We search 11 crystals of three elements for one with a band gap of 2.79 eV, within 0.20 eV, and calculate each candidate in turn with GLLB-SC in GPAW 26.7.0. We take the structures from an earlier relaxation with PBEsol. We start from the mean atomic mass, already known for all candidates:

```
candidate  structure  mean atomic mass (u)
Ca4P2O        I4/mmm                  34.0
AgBiS2          R-3m                  95.2
ScAlN2          P3m1                  25.0
Ca2PCl          P3m1                  36.6
TiGeO4          Imm2                  30.7
MgSiP2        Pna2_1                  28.6
Al3GaSb4       P-4m2                  79.7
MgCd2Se3       I-4m2                  81.0
Mg2PBr         P-6m2                  39.9
Al2GaSb3        P3m1                  81.5
Si2SnO6         C222                  30.1
```

Among crystals of three elements, a higher mean atomic mass mostly goes with a smaller band gap, according to earlier results. This guides which candidate we try. We begin with Al2GaSb3 and obtain a band gap of 0.99 eV. This is too low, so we move to a crystal with a lower mean atomic mass: Mg2PBr, with 39.9 u. It gives 2.89 eV. That makes this crystal the one we want, and we stop here.